## Density of GaIn6SbAs6 (R3m) as a function of pressure: locating a target value

This section determines, by MACE-MPA-0 calculations in MACE 0.3.16, the pressure that brings the density of GaIn6SbAs6 (R3m) to 5.36 g/cm³ with a tolerance of 0.01 g/cm³. Calculations can be run only at the following settings: 0, 0.5, 1 and 1.5 GPa.

The search begins at 0 GPa, where the value is 5.31 g/cm³.

The value so far is too low. Since pressure raises the density, the next setting lies on the side this indicates, and 1 GPa gives 5.41 g/cm³.

On a linear estimate from the two most recent runs, the target lies near 0.50 GPa. A run at 0.5 GPa, the nearest available setting, gives 5.36 g/cm³.

That lies within tolerance of the target of 5.36 g/cm³, and the search stops after three runs.